## Finding a target net spin moment per atom among crystals of four elements

Among 12 crystals of four elements, we look for a net spin moment per atom of 1.331 μB, within 0.070 μB. Calculations with r2SCAN in Quantum ESPRESSO test the candidates one after another. Structure relaxation was done separately, with PBE.

From earlier calculations, we already have the density of states near the Fermi level for each candidate:

\begin{tabular}{lr}
\hline
candidate & DOS within 0.2 eV of the Fermi level (states/eV per atom) \\
\hline
Fe3NiPdPt (Pmm2) & 0.547 \\
Mn6PdRuN2 (P4/mmm) & 0.733 \\
Ba2TaRuO6 (Fm-3m) & 0.337 \\
TiCr4CN4 (P3m1) & 0.426 \\
CoNiPtRu (Pmmm) & 0.441 \\
Cu6PdRuN2 (P4/mmm) & 0.389 \\
CoNiPdRu (Pmmm) & 0.440 \\
Ba2ZrVS6 (P-3m1) & 0.252 \\
K2FeAuH6 (P4/mmm) & 0.370 \\
CrFeCN (P3m1) & 0.802 \\
MnCoNiRu (Pmmm) & 1.070 \\
FeCoNiPd (Pmmm) & 0.586 \\
\hline
\end{tabular}

Among crystals of four elements, a higher density of states near the Fermi level mostly goes with a larger net spin moment per atom. Earlier results show this. We use it to pick the next candidate.

1. The first candidate is Fe3NiPdPt. Its net spin moment per atom comes out at 1.820 μB.
2. The value is above the target. Next is Cu6PdRuN2, with a lower density of states near the Fermi level of 0.389 states/eV per atom. It gives 0.198 μB.
3. The linear estimate is a density of states near the Fermi level of about 0.499 states/eV per atom. Nearest among the rest is CoNiPtRu, with 0.441 states/eV per atom. Its result is 1.359 μB.

It meets the tolerance. This crystal is the answer, found after three runs.